The task is to find the biaxial strain in the (001) plane at which the mean nearest-neighbour distance of NaZnSb (P4/nmm) reaches 2.903 Å, within 0.001 Å. We answer this with r2SCAN calculations in VASP. Runs are limited to -1.5, 0, +1.5 and +3 %, and no other setting can be chosen.

The first run, at 0 %, gives 2.916 Å.

So far the result is too high, and stretching a crystal usually moves its atoms apart. The search therefore moves to −1.5 %, on the side that corrects this, and obtains 2.903 Å.

This meets the target within the tolerance, and the search is complete after two runs.